For Nb2ZnSe6 (P4_2/mnm), I searched for the pressure that gives a change in volume per atom of -7.102 % within 0.300 %, using calculations with PBE in VASP. I could only run the calculations at 2, 4, 6 and 8 GPa.

For a starting point I chose 8 GPa. This gave -8.888 %.

The starting setting was already at the limit of the range, and the value was too low, so only one direction was left to search. The run with 4 GPa gave -5.045 %.

I drew a straight line through my last two results, which crosses the target near 6.1 GPa. The nearest setting available was 6 GPa, giving -7.078 %.

I reached the target at 6 GPa with a value of -7.078 %, after three runs.

Here are all the runs described above, in the order in which I carried them out.

| pressure (GPa) | change in volume (%) |
|---|---|
| 8 | -8.888 |
| 4 | -5.045 |
| 6 | -7.078 |